We are looking among 10 films with (110) faces for one with an ionisation energy of 4.32 eV, give or take 0.05 eV. Candidates are calculated one by one with LDA in CP2K 2026.2. Structural relaxation was done separately and earlier, with PBEsol.

For each candidate, the band gap from earlier calculations is listed below.

| candidate | crystal structure | film | band gap (eV) |
|---|---|---|---|
| Sc3Ga2N5(110) | I4/mmm | 8.8 Å | 0.7 |
| InAlN2(110) | I-42d | 6.6 Å | 1.0 |
| Si(110) | Ia-3 | 4.7 Å, H-capped | 2.1 |
| NaC(110) | I4_1/acd | 11.9 Å | 3.2 |
| YN(110) | rock salt | 3.4 Å | 0.9 |
| ScAlGaN3(110) | I4mm | 6.5 Å | 1.5 |
| GaAlN2(110) | – | 8 Å, Al at the surface | 0.8 |
| InCuSe2(110) | I-42d | 4.1 Å | 1.3 |
| Sc3In2N5(110) | I4/mmm | 6.8 Å | 0.7 |
| CdF2(110) | fluorite | 15.2 Å | 2.6 |

Earlier results for films with (110) faces show that a larger band gap mostly goes with a higher ionisation energy. We use that to guide the choice.

We start with ScAlGaN3(110). Its ionisation energy is 4.50 eV. Since the value is too high, we try InAlN2(110), which has a smaller band gap of 1.0 eV. Result: 5.58 eV. That went the wrong way. InAlN2(110) does not follow the rule of thumb, which tells us band gap is not all that counts. On with the search. Since the value is too high, we try Sc3Ga2N5(110), which has a smaller band gap of 0.7 eV. Result: 4.29 eV. The search is done, since this crystal is the match. Total: three runs.